The task is to find which of 9 crystals of space group R-3m that contain palladium has a volume per atom of 13.80 Å³, within 0.10 Å³. The volume per atom is calculated for one candidate at a time, with LDA in VASP. The mean atomic mass needs no calculation here. The known values are listed below.

```json
[
  {"candidate": "AuPd", "mean atomic mass (u)": 151.69},
  {"candidate": "Fe3Pd", "mean atomic mass (u)": 68.49},
  {"candidate": "Fe2Pd3", "mean atomic mass (u)": 86.19},
  {"candidate": "Li2Zn4PdPt", "mean atomic mass (u)": 72.11},
  {"candidate": "Hf2Al3Pd", "mean atomic mass (u)": 90.72},
  {"candidate": "CoPd", "mean atomic mass (u)": 82.68},
  {"candidate": "ZnPd3", "mean atomic mass (u)": 96.16},
  {"candidate": "ZnPd", "mean atomic mass (u)": 85.90},
  {"candidate": "NiPd", "mean atomic mass (u)": 82.56}
]
```

Among crystals of space group R-3m that contain palladium, a higher mean atomic mass mostly goes with a larger volume per atom. Earlier results show this. The choice of candidate follows from it.

The search starts with AuPd. The result is 15.40 Å³.

The result is too high. Next comes ZnPd3, with a lower mean atomic mass of 96.16 u. Its value is 13.88 Å³.

This is the crystal sought. The search is complete.